**A crystal with the wanted density among crystals of space group C2/m**

To find a density of 7.70 g/cm³ within 0.20 g/cm³ among 13 crystals of space group C2/m, we calculated the candidates one at a time with rev-vdW-DF2 in CP2K.

The candidates and their known values of mean atomic mass are listed below.

| candidate | mean atomic mass (u) |
|---|---|
| PtSnS4 | 73.67 |
| ZrTi2Te2Se4 | 84.23 |
| Hf4ZnAl6Ag | 87.43 |
| TiSeS | 52.97 |
| In2AgAu3 | 154.74 |
| PtMoSe4 | 101.15 |
| PtReS4 | 84.92 |
| Sc2Al2InN5 | 32.87 |
| SiGe4 | 63.72 |
| ZrSeS | 67.42 |
| Zr2W3Si4 | 94.03 |
| Zr2PtSnS8 | 62.73 |
| HfSeS | 96.51 |

For crystals of space group C2/m, earlier results point to a rule: a higher mean atomic mass usually means a higher density. That guides the choice of candidates. We start with ZrSeS, which gives 4.64 g/cm³. Too low. We move to a higher mean atomic mass and try PtMoSe4 (101.15 u), which gives 7.78 g/cm³. This is the crystal the search was after, found after two runs.